FeCo3Ge (Cmcm): mean nearest-neighbour distance as a function of pressure

This entry seeks the pressure at which FeCo3Ge (Cmcm) has a mean nearest-neighbour distance of 2.375 Å. A deviation of 0.001 Å is accepted. The runs use PBEsol in the unnamed plane-wave code. Each run must use one of the settings 0, 2, 4 and 6 GPa.

A first calculation at 0 GPa yields 2.389 Å. The value so far is too high. It is known that pressure usually brings the atoms closer together. The next setting is chosen on the side this points to. That setting is 2 GPa. It gives 2.382 Å. A linear estimate from the last two runs puts the target near 4.0 GPa. The run is made at 4 GPa, the closest setting. The result is 2.375 Å. This value counts as a match for the target of 2.375 Å. The search ends here.